Using G0W0@PBE in ABINIT 10.8.3, runs at several settings of biaxial strain in the (110) plane are made until the minimum direct gap of Li2Se (antifluorite) lies within 0.008 eV of 4.846 eV. The crystal structures were relaxed beforehand with another method, PBE. Results can be obtained for 0, +0.5, +1 and +1.5 %, and for no other settings.

Run one is made at 0 % and gives 4.956 eV.

Result of the first run: too high, at an extreme setting. That leaves the settings on one side only. Next: +0.5 %, which gives 4.902 eV.

Drawing a straight line through the last two results puts the target at about +1.02 %, so +1 % is run next and gives 4.846 eV.

Since this lies within the tolerance of the target value, no further runs are needed.